At which pressure does the lattice parameter a of Al6C3N2 (R-3m) come to 3.241 Å, within 0.003 Å? We determine this with PBEsol in VASP. Calculations are possible at 0, 3, 6 and 12 GPa and at no intermediate or further settings.

We start at 12 GPa and obtain 3.192 Å. The value so far is too low. Since pressure usually shortens the lattice parameters, the next run moves to 6 GPa, which gives 3.223 Å. A straight line through the last two runs reaches the target at about 2.5 GPa. The nearest available setting is 3 GPa, and it gives 3.240 Å. The result meets the target within the tolerance, and the search stops after three runs.